Which of 13 crystals that contain carbon has a volume per atom of 18.4 Å³, within 0.4 Å³? The volume per atom is calculated with PBE in the unnamed plane-wave code, one candidate at a time. Each candidate comes with its mean atomic mass, which is already known:

\begin{tabular}{lrr}
\hline
candidate & structure & mean atomic mass (u) \\
\hline
SiC & P4\_12\_12 & 20.0 \\
HfC & P1 & 95.3 \\
SiC7 & P3\_1 & 14.0 \\
Si2C & P3\_112 & 22.7 \\
WC3 & Cu3Au type & 55.0 \\
ZrC & P4/mmm & 51.6 \\
WC3 & P6mm & 55.0 \\
Zr2Si2C & P-3m1 & 50.1 \\
KMoC & P4/nmm & 49.0 \\
Ta5C & P4/mmm & 152.8 \\
SiC & P-4 & 20.0 \\
Si3C2 & P-6m2 & 21.7 \\
NbC2 & P6/mmm & 39.0 \\
\hline
\end{tabular}

Among crystals that contain carbon, a higher mean atomic mass mostly goes with a larger volume per atom, as earlier results show. The search uses this to pick candidates. Starting with WC3 (P6mm), the volume per atom comes out as 14.2 Å³. Below the target: the next choice is HfC, with a higher mean atomic mass of 95.3 u, giving 14.9 Å³. Too low, so we move to a higher mean atomic mass. For Ta5C, with 152.8 u, the result is 18.2 Å³. This crystal is the one sought, and the search ends.